## Selection by minimum direct gap among single layers that contain sulfur

The search concerns which of 8 single layers that contain sulfur has a minimum direct gap of 2.28 eV to within 0.04 eV. Candidates are evaluated one by one using r2SCAN in GPAW. Below, the candidates are given with the mean nearest-neighbour distance known from earlier calculations.

```
candidate  mean nearest-neighbour distance (Å)
Sc2Pb2S5                                  2.71
PtSn3S8                                   2.47
Ge2Sb2S5                                  2.68
W2SeS3                                    2.43
Sc2Sn2S5                                  2.69
ZnSnS2                                    2.42
Sc2Ge2S5                                  2.59
In3TeSeS                                  2.62
```

Candidates are selected on the basis that, for single layers that contain sulfur, earlier results mostly link a larger mean nearest-neighbour distance with a smaller minimum direct gap.

For Sc2Ge2S5, chosen as the starting candidate, the minimum direct gap is found to be 1.17 eV. Since this result is too low, a crystal with a smaller mean nearest-neighbour distance is selected next: ZnSnS2, with 2.42 Å, which gives 2.30 eV. The target of 2.28 eV is thus met by this crystal, and no further candidates were examined.